At which strain along [0001] under uniaxial stress does the transverse strain of Ti6GaBSb (P-6) come to -0.12 %, give or take 0.03 %? We answer this with PBE runs in GPAW 26.7.0. The available settings are limited to -1, -0.5, +0.5 and +1 %, and the answer must be sought among these.

First run at +1 %: -0.26 %. With the value too low and knowing that a crystal that is stretched in one direction usually shrinks across it, we step over to -0.5 %. That run gives 0.14 %.

The linear estimate says about +0.47 %. We ran the nearest available setting, +0.5 %, and got -0.13 %. That is within the tolerance, so the search stops here after three runs.